# The longitudinal speed of sound of crystals that contain germanium: picking a crystal that meets a target

The task: among 11 crystals that contain germanium, find one with a longitudinal speed of sound of 7.161 km/s, give or take 0.100 km/s. Each candidate is calculated separately with PET-OMAD-S, using UPET 0.3.1. To guide the choice, we use the mean atomic mass, which is known for all candidates:

```
candidate          mean atomic mass (u)
CaScGeH (P-6m2)                      40
Ge7C (C2/m)                          65
SiGe3Sn2N8 (R-3m)                    43
V2SiGe (Pmmm)                        51
SiGeSnN4 (Cc)                        39
Si3GeSn2 (Imm2)                      66
GeSn3 (P2/m)                        107
Sc2GeS4 (I-4m2)                      42
GeC7 (P-43m)                         20
CaGe2 (R-3m)                         62
SiGe4Sn (P3m1)                       73
```

For crystals that contain germanium, earlier results show the mean atomic mass and the longitudinal speed of sound mostly moving in opposite directions, so a higher mean atomic mass suggests a lower longitudinal speed of sound. That guides our choice.

Our first calculation is for CaScGeH, and it gives a longitudinal speed of sound of 5.070 km/s.

Being below the target, the result points to a lower mean atomic mass. For GeC7 (mean atomic mass 20 u), the calculation gave 12.537 km/s.

Drawing a straight line through the last two points, we expect the target near a mean atomic mass of 34 u. The closest candidate left is SiGeSnN4, at 39 u. Its result is 7.117 km/s.

The calculation for SiGeSnN4 gives 7.117 km/s, which meets the target of 7.161 km/s. In all, the search needed three runs.